Tuning the electron affinity of GaAlN2 (R3m) by thickness of a film with (11-20) faces

Which thickness of a film with (11-20) faces brings the electron affinity of GaAlN2 (R3m) to 3.46 eV, within 0.02 eV? r2SCAN calculations in the unnamed plane-wave code are made at several settings to find out. Runs are available only at 4.7, 6.3, 7.8 and 9.4 Å.

The run at 7.8 Å comes first and gives 3.43 eV. This is too low, and one run does not show which way to go. A second run at 9.4 Å gives 3.36 eV.

The last step went the wrong way, so the next run is on the other side, at 6.3 Å. It gives 3.47 eV. This lies within the tolerance of the target, so the search ends.